At which strain along [1-100] under uniaxial stress does the density of Ga4InAs5 (R3m) come to 5.144 g/cm³, within 0.004 g/cm³? Calculations with PBE in VASP answer this. The set of permitted settings is -1.6, -0.8, 0, +0.8 and +1.6 %. Runs outside this set are not possible.

Starting at 0 %, the calculation gives 5.121 g/cm³.

The current value is too low. Since stretching a crystal usually lowers its density, the next run uses −1.6 %. It gives 5.165 g/cm³.

From a straight line through the two latest results, the target falls at roughly −0.84 %. The closest available setting is −0.8 %. It yields 5.143 g/cm³.

The target of 5.144 g/cm³ is met within tolerance, and the search stops here.